### Finding a crystal with a target mean nearest-neighbour distance among crystals that contain carbon

Here the search runs over crystals, not settings: 14 crystals that contain carbon, each calculated in turn with rev-vdW-DF2 in VASP, until one has a mean nearest-neighbour distance of 1.76 Å within 0.03 Å. Here are the candidates with their known mean atomic mass:

```
candidate	mean atomic mass (u)
TiBeTeC (R3m)	49.1
Sn3C2 (R3m)	76.0
SiCN2 (Pmn2_1)	17.0
Si6Ge2SnC5 (R3m)	35.2
B2CO (P3m1)	12.4
ZrSi3C4 (Pmm2)	27.9
Si4Ge2SnC3 (R3m)	41.2
CdTe2C (R3m)	94.9
SiGe7C8 (P3m1)	39.5
Ta4Ge3Sn4C5 (P3m1)	92.3
VSnPbC (P3m1)	97.2
TiSiC2 (Pmm2)	25.0
SiGe2C (P-6m2)	46.3
ZrPbCO (P3m1)	81.6
```

For crystals that contain carbon, earlier results suggest that the mean nearest-neighbour distance is mostly larger when the mean atomic mass is higher. We let this guide the search.

Candidate one is Si4Ge2SnC3, and its mean nearest-neighbour distance is 2.10 Å. That is too high, so the next crystal should have a lower mean atomic mass: B2CO, with 12.4 u. It gives 1.57 Å. From the last two results, a linear estimate gives a mean atomic mass of about 22.7 u. We take TiSiC2, the nearest remaining crystal at 25.0 u, and get 1.79 Å. This crystal meets the target within the tolerance, and the search ends after three runs.